**Finding the pressure for a target density in N (Pa-3)**

The question is at which pressure the density of N (Pa-3) reaches 1.565 g/cm³, within 0.030 g/cm³. Calculations with rev-vdW-DF2 in VASP answer it. Calculations are available only at 0, 2, 4 and 8 GPa.

A first calculation at 0 GPa yields 1.117 g/cm³. At this point the value is too low. The relevant fact is that pressure raises the density. This points to 4 GPa as the next setting. The run gives 1.580 g/cm³. That meets the target of 1.565 g/cm³. No further runs are needed.